# Finding the isotropic strain that gives AgCl (rock salt) a wanted volume per atom

At which isotropic strain does the volume per atom of AgCl (rock salt) reach 19.9 Å³, within 0.1 Å³? We answer this with PBEsol calculations in the unnamed code. The choice is limited to -3, -2.5, -2, -1.5, -1, -0.5, 0, +0.5, +1, +1.5, +2 and +2.5 %, the only settings at which runs can be made.

We start at -2.5 % and get 18.7 Å³. Because a stretched lattice has more volume per atom, a value that is too low points to -2 %. That run gives 19.0 Å³. A linear estimate from the last two runs points to about -0.50 %, so we run at -0.5 %, the closest setting, and get 19.9 Å³. That is close enough to 19.9 Å³, so we stop.